## Reaching a wanted volume per atom in ZrSe2 (CdI2 type) by adjusting the uniaxial strain along x

The question for ZrSe2 (CdI2 type) is this: at which uniaxial strain along x does its volume per atom come to 23.34 Å³, within 0.10 Å³? Calculations with PBEsol in the unnamed code will tell us. We should keep in mind that runs are possible only at -5.22, -0.77, 0, +3.5 and +5.77 %.

The first run, at 0 %, gives 22.59 Å³. So far the result is too low. Physics tells us that stretching a crystal usually gives it more volume, and following that hint we move to +5.77 %, where the value comes out at 23.89 Å³. A straight line through the last two runs reaches the target at about +3.33 %. The nearest available setting is +3.5 %, which gives 23.38 Å³. Since this is within the tolerance of the target, the search ends at this point.

It is helpful to see the whole sequence at once, so the table below gives each run described above in the order in which it was carried out.

```
strain (%),volume per atom (Å³)
0,22.59
5.77,23.89
3.5,23.38
```